This search targets a distance to the site's neighbours of 2.163 Å, within 0.003 Å, for Mg3ZnO4 (Pmmm), varying the share of Mg replaced by In. All runs use PET-MAD-S 1.6 in UPET. Calculations are available only at the following settings: 0, 4.17, 8.33 and 16.67 %.

The search starts at 4.17 %, with a result of 2.157 Å. The result falls short of the target. To establish the direction, a second run is made at 8.33 %. It gives 2.173 Å. The target of 2.163 Å falls between the results for 4.17 % and 8.33 %, which are neighbouring settings. Both results miss it by more than the tolerance. The nearest is 4.17 %, which gives 2.157 Å. On a straight line between the two, the target corresponds to roughly 5.7 %.